Which biaxial strain in the (0001) plane brings the mean nearest-neighbour distance of Mo2TeSe3 (P3m1) to 2.5604 Å, within 0.0006 Å? MACE-MPA-0+D3(BJ) calculations in MACE give the answer. Calculations can be done at -2.25, -1.5, -0.75 and 0 % and at no other settings.

The search starts at 0 %, which gives 2.5690 Å.

The value so far is too high. Since stretching a crystal usually moves its atoms apart, the next run uses -1.5 %, which gives 2.5606 Å. This is within tolerance of the target, so the search ends.